For GeSnO4 (P2_1/c), the biaxial strain in the (100) plane is sought at which its strain normal to the plane comes to -0.998 %, within 0.100 %, by means of rigid-ion Morse calculations performed with LAMMPS 22 Jul 2025. Calculations are available only at -1.5, -0.75, +0.75 and +1.5 %, so the answer can be given only in terms of these settings.

The search begins at -0.75 %, where the calculation yields 0.505 %.

The value obtained so far is too high, and since a crystal that is stretched in a plane usually gets thinner across it, the next run was placed at +0.75 %, which gave -0.482 %.

The last two runs, joined by a straight line, suggest that the target lies at about +1.53 %. The next run therefore uses +1.5 %, the nearest setting available, and gives -0.956 %.

This lies within the tolerance of the target, and the search therefore ends here.